# Surface energy as a selection criterion for films with (110) faces

Which of 11 films with (110) faces has a surface energy of 1.672 J/m², within 0.060 J/m²? The surface energy is calculated for one candidate at a time with LDA in CP2K 2026.2.

The mean nearest-neighbour distance of each candidate is known from earlier calculations and is listed below.

```
candidate     crystal structure    film  mean nearest-neighbour distance (Å)
InAgSe2(110)              I-42d   4.3 Å                               2.5204
ZnTe(110)           zinc blende  12.8 Å                               2.5784
ScAsO4(110)            I4_1/amd   9.5 Å                               1.7603
CoNiSi4(110)           I4_1/amd   3.8 Å                               2.2630
CdGeAs2(110)              I-42d  12.6 Å                               2.4476
Al4Cu(110)                 Immm   9.0 Å                               2.6435
MgNi(110)             CsCl type   8.5 Å                               2.5134
MgSc(110)             CsCl type   7.6 Å                               3.0064
AlN(110)            zinc blende   9.3 Å                               1.8266
CdSe(110)           zinc blende  10.8 Å                               2.5827
InN(110)            zinc blende   8.9 Å                               2.1060
```

In earlier results for films with (110) faces, those with a larger mean nearest-neighbour distance have mostly shown a lower surface energy. The search makes use of this. The search begins with ZnTe(110), which gives 0.419 J/m². The value lies below the target, so AlN(110), whose mean nearest-neighbour distance of 1.8266 Å is smaller, is calculated next, giving 2.619 J/m². Linear estimation from the last two results points to a mean nearest-neighbour distance near 2.1502 Å. InN(110), whose mean nearest-neighbour distance is 2.1060 Å, is the closest left, and it gives 1.632 J/m². That result is within the tolerance, and this crystal is therefore the one sought.